Among 12 films with (100) faces that contain tungsten, we look for one whose density of states near the Fermi level comes to 0.984 states/eV per atom, with a tolerance of 0.030 states/eV per atom. We compute the density of states near the Fermi level candidate by candidate, using PBEsol in VASP 6.6.1. The following table shows the mean nearest-neighbour distance of the candidates, which earlier calculations provide.

| candidate | crystal structure | film | mean nearest-neighbour distance (Å) |
|---|---|---|---|
| VWN2(100) | Imm2 | 7.0 Å | 2.038 |
| TiWO4(100) | I-4m2 | 5.9 Å | 1.868 |
| Ta7Nb2W5(100) | – | 11 Å, Nb at the surface | 2.728 |
| TiWSi2Ge2(100) | C2 | 6.2 Å | 2.538 |
| HfNi2Pt2W(100) | – | 8 Å, Pt at the surface | 2.558 |
| WMo5(100) | C2/m | 3.8 Å | 2.439 |
| Ru3W3Se2O10(100) | – | 10 Å, Se at the surface | 1.989 |
| RhW(100) | Pmma | 11.0 Å | 2.643 |
| IrWO4(100) | Cmmm | 13.1 Å | 1.945 |
| WO2(100) | rutile | 9.9 Å | 1.937 |
| TiW2(100) | Fmmm | 4.7 Å | 2.549 |
| NbWSi2Ge2(100) | – | 8 Å, Ge at the surface | 2.609 |

To choose the next candidate, I rely on earlier results for films with (100) faces that contain tungsten: those with a larger mean nearest-neighbour distance mostly have a higher density of states near the Fermi level. Our first calculation treats TiWSi2Ge2(100) and gives a density of states near the Fermi level of 0.711 states/eV per atom. Because the result is too low, we move to a larger mean nearest-neighbour distance and choose Ta7Nb2W5(100) (2.728 Å). Its result is 1.161 states/eV per atom. From a linear estimate based on the last two results, we expect the target near a mean nearest-neighbour distance of 2.653 Å. The nearest remaining candidate is RhW(100), at 2.643 Å, which yields 0.792 states/eV per atom. For the target of 0.984 states/eV per atom, the rule and the results so far narrow the mean nearest-neighbour distance to the range between 2.643 Å and 2.728 Å. None of the remaining candidates lies in that range, so the search finds no crystal. Ta7Nb2W5(100)'s value of 1.161 states/eV per atom is the closest I obtain.